For CsInCl4 (P4_2/nmc), the pressure is sought at which the minimum direct gap equals 3.524 eV, within 0.020 eV. Calculations with PBE, carried out in ABINIT 10.8.3, provide the answer. These calculations start from structures that had been relaxed with PBEsol. The available settings are restricted to 0, 2, 4 and 8 GPa, and no intermediate values can be computed.

At 0 GPa, the starting point, the result is 3.829 eV. The search began at a setting at the edge of the range, where the value proved too high. This leaves settings on a single side, of which 2 GPa comes next. Its result is 3.699 eV. A linear estimate from the last two results places the target near 4.7 GPa. The run is therefore made at 4 GPa, the closest setting available, and yields 3.618 eV. A straight line through the last two runs reaches the target at about 6.3 GPa. The nearest available setting is 8 GPa, which gives 3.523 eV. The deviation from the target is within the tolerance, and the search ends here.